Here the task is to find, among 9 crystals that contain yttrium, a crystal whose effective electron mass is 1.3 mₑ, with a tolerance of 0.1 mₑ. Each candidate is calculated separately with vdW-DF, running SIESTA 5.4.2. The geometries used here come from an earlier relaxation with PBEsol, which is a different method.

Earlier calculations give me the band gap for each candidate, as follows.

```
candidate     structure  band gap (eV)
YGa2BN4              Pm           1.52
YAl2Ga5O12           R3           3.22
YVPb2O6            Amm2           2.42
YScAlInN4            Pm           1.11
LaLuY2O6             Pm           4.14
YNbPb2O6           Amm2           2.98
Y2Sc3Al2InN8         Pm           0.84
YSc2InN4           Pmmm           0.77
LuYO3              P2/m           4.33
```

Earlier results tell me that, for crystals that contain yttrium, the effective electron mass mostly follows the band gap. This guides which candidate I try next.

1. For Y2Sc3Al2InN8, the first candidate, I find 0.4 mₑ.
2. The value falls short, so I look for a larger band gap and pick LaLuY2O6, at 4.14 eV. Its result is 1.3 mₑ.

The result lies within the tolerance of the target, which makes this the crystal I wanted.